### On the shear strain between [0001] and [1-100] required for a given minimum direct gap of GaN (wurtzite)

At which shear strain between [0001] and [1-100] does the minimum direct gap of GaN (wurtzite) come to 2.27 eV, within 0.01 eV? Calculations with r2SCAN, carried out in VASP 6.6.1, are used to answer this. The settings for which runs can be made are limited to 0, +1.5, +3 and +4.5 %. Values between or beyond these cannot be calculated.

A first run is made at 0 %. It gives 2.30 eV. The first run, at the extreme setting, gave a value that was too high, which leaves only one direction open. The run at +3 % comes next and yields 2.23 eV.

The straight line through the two most recent results meets the target at roughly +1.3 %. At +1.5 %, the nearest setting available, the result is 2.27 eV. This result is acceptable within the tolerance, which ends the search.